This search covers 15 crystals of four elements. The goal is a refractive index of 1.935 within 0.040, and candidates are calculated one after another using r2SCAN+D3(BJ)-ATM in the unnamed plane-wave code. Earlier calculations give the following values of minimum direct gap for the candidates:

\begin{tabular}{lrr}
\hline
candidate & structure & minimum direct gap (eV) \\
\hline
SiGeSn2O8 & I-4m2 & 2.6 \\
NaLuSeS & I4\_1md & 2.3 \\
YV2GaO8 & I-4 & 2.3 \\
CaAlNO & Pmc2\_1 & 2.8 \\
Sr2TaAlO6 & Fm-3m & 4.2 \\
YV2AlO8 & I-4 & 2.5 \\
TaCuAg2Te4 & P-42m & 1.8 \\
Sr2HfSnO6 & Fm-3m & 4.9 \\
AlGaCu2S4 & I-42m & 1.4 \\
Ba2CuO2F & R-3m & 2.5 \\
K2TaNbO6 & Fm-3m & 2.3 \\
Ca2H3NO6 & P-62m & 3.9 \\
Sr2NbInO6 & Fm-3m & 4.2 \\
Ca2PH3O6 & P-62m & 2.0 \\
CaInAsO & P6\_3mc & 1.3 \\
\hline
\end{tabular}

Earlier results for crystals of four elements show that those with a larger minimum direct gap mostly have a lower refractive index. We use this to guide the choice of the next candidate.

The first candidate is K2TaNbO6, and its refractive index comes out at 2.301. That is above the target, so the next candidate should have a larger minimum direct gap: Sr2TaAlO6, whose minimum direct gap is 4.2 eV. It gives 2.004. The last two results, joined by a straight line, indicate a minimum direct gap of about 4.6 eV. The next candidate is therefore Sr2HfSnO6, whose minimum direct gap of 4.9 eV is closest, and the calculation gives 1.971. This is close enough to the target, and the search among the candidates ends here after three runs.